Using HSE06@PBE in GPAW, the electron affinity was computed candidate by candidate to find, among 13 sheets that contain chlorine, one at 2.00 eV within 0.10 eV. Prior to these calculations, the structures were relaxed with r2SCAN+D3(BJ).

Earlier calculations had provided the band gap for every candidate, as summarised in the following table.

```json
[
  {"candidate": "AlCl3", "form": "3 layers", "band gap (eV)": 6.8},
  {"candidate": "Mg3ICl5", "form": "single layer", "band gap (eV)": 6.1},
  {"candidate": "Cd2I3Cl", "form": "single layer", "band gap (eV)": 3.1},
  {"candidate": "AgBiCl2O", "form": "single layer", "band gap (eV)": 2.6},
  {"candidate": "ZnGeCl6", "form": "single layer", "band gap (eV)": 4.1},
  {"candidate": "CdCl2", "form": "2 layers", "band gap (eV)": 5.1},
  {"candidate": "Zn3CdCl8", "form": "single layer", "band gap (eV)": 5.7},
  {"candidate": "AlClO", "form": "2 layers", "band gap (eV)": 7.5},
  {"candidate": "GaTeCl", "form": "single layer", "band gap (eV)": 3.2},
  {"candidate": "YCl3", "form": "single layer", "band gap (eV)": 6.6},
  {"candidate": "Bi2BrClO2", "form": "2 layers", "band gap (eV)": 3.3},
  {"candidate": "MgCd2Cl6", "form": "3 layers", "band gap (eV)": 5.2},
  {"candidate": "Cd3Br4Cl2", "form": "2 layers", "band gap (eV)": 4.3}
]
```

Previous results on sheets that contain chlorine showed the band gap and the electron affinity mostly moving in opposite directions, those with a larger band gap having a smaller electron affinity. This guided the search.

For Bi2BrClO2, calculated first, the electron affinity came out as 4.55 eV. The result exceeded the target, so a candidate with a larger band gap was calculated next. For AlClO, with 7.5 eV, the result was 1.40 eV. The last two results, joined by a straight line, pointed to a band gap of about 6.7 eV. Among those left, AlCl3 was closest at 6.8 eV, and it gave 1.99 eV. The result met the target of 2.00 eV within the tolerance, and this crystal was taken as the one sought.